## Dependence of the density of B2AsN (P-4m2) on strain along [001] under uniaxial stress

The question is at which strain along [001] under uniaxial stress the density of B2AsN (P-4m2) comes to 4.717 g/cm³ to within 0.004 g/cm³. It is answered by calculations with optPBE-vdW in VASP. The available settings are limited to -1.6, -0.8, 0, +0.8 and +1.6 %, and each run uses one of these.

Starting at 0 %, the calculation yields 4.676 g/cm³. The current result is too low. It is known that stretching a crystal usually lowers its density, so the search moves to -0.8 %, where the value is 4.699 g/cm³. On a linear estimate the target lies at about -1.43 %. Of the settings available, -1.6 % is nearest. It gives 4.720 g/cm³. That lies within the tolerance, and no further runs are needed.